**Searching single layers for a target in-plane Young's modulus**

Search over 15 single layers. Target in-plane Young's modulus: 57.3 N/m within 2.0 N/m. Each candidate is a separate SevenNet-l3i5 calculation in SevenNet 0.13.0. Earlier calculations give the mean nearest-neighbour distance for every candidate. These values are listed here.

```
candidate   mean nearest-neighbour distance (Å)
NiBrCl                                   2.4565
ZrHf2Se3S3                               2.5954
Ta3NbS8                                  2.4815
PtS2                                     2.4033
VS2                                      2.3553
TiTe2                                    2.7803
NbTe2                                    2.8202
GeSb2Te4                                 2.9845
Al3BN4                                   1.6243
P                                        2.2276
GaIn5Se6                                 2.6267
PbSe                                     2.8328
PtTe2                                    2.7095
Ga5InSe6                                 2.5042
NbS2                                     2.4934
```

For single layers, earlier results link mean nearest-neighbour distance and in-plane Young's modulus. A larger mean nearest-neighbour distance mostly means a lower in-plane Young's modulus. The next candidate is chosen on that basis. The first candidate is VS2. Its in-plane Young's modulus comes out as 64.9 N/m. That is too high. Next comes a crystal with a larger mean nearest-neighbour distance: NiBrCl, at 2.4565 Å. It gives 41.0 N/m. Linear estimate: mean nearest-neighbour distance about 2.3875 Å. Closest left: PtS2, at 2.4033 Å. Value: 57.6 N/m. This is the crystal that was looked for. The search ends here.